### Tuning the band gap of BiF3 (Pnma) through the biaxial strain in the (001) plane

Calculations with PBEsol in VASP 6.6.1 locate the biaxial strain in the (001) plane at which the band gap of BiF3 (Pnma) comes to 4.964 eV, accepting a deviation of 0.006 eV. We compute this quantity only at -1, 0, +1 and +2 %.

At 0 %, the calculation yields 5.025 eV. This lies above the target, and one point cannot show how the value changes, so a second run follows at -1 %. It gives 4.967 eV. This run satisfies the tolerance and completes the search.